The aim is to find the pressure for which Mg6Sb3As (R-3m) has a band gap of 0.260 eV, with a tolerance of 0.005 eV. Each run is a calculation with TPSS in VASP. Results can be looked up for the settings 0, 1, 2, 3 and 4 GPa, but not for any intermediate setting.

The search begins with a run at 0 GPa. The result is 0.282 eV.

With the first run at the edge of the range and its value too high, there is just one direction left. We continue with 2 GPa and obtain 0.234 eV.

Drawing a straight line through the last two results, we expect the target at about 0.9 GPa. The run at 1 GPa, the nearest setting we can use, gives 0.260 eV.

With this result the target of 0.260 eV is met, and the search ends.